# Setting the electron affinity of SnS2 (single layer) by biaxial strain in its plane

Which biaxial strain in its plane gives SnS2 (single layer) an electron affinity of 5.393 eV? A deviation of up to 0.006 eV is accepted. The electron affinity is calculated with PW91 in SIESTA. The choice of setting is limited to 0, +0.75, +1.5 and +3 %.

The first run, at +0.75 %, gives 5.364 eV. The value is too low. One run cannot tell the direction. We try +1.5 % next and get 5.397 eV. Close enough to the target of 5.393 eV. The search ends after two runs. For exactly 5.393 eV, interpolation suggests about +1.409 %.